For GaInO3 (P6_3/mmc), we look for the biaxial strain in the (11-20) plane that gives a band gap of 4.006 eV, accepting a deviation of 0.010 eV. The runs are done with GPAW at the GLLB-SC level. Structural relaxation was done beforehand, with LDA. The runs can only be carried out at the following settings: -4.5, -3, -1.5 and 0 %.

We start at 0 % and obtain 3.823 eV.

We started at the edge of the range of settings, and the value obtained there falls short of the target. This leaves only one side open. The second step therefore takes -3 %, and the calculation returns 4.003 eV.

Since this value is within the tolerance, we stop here, after two runs.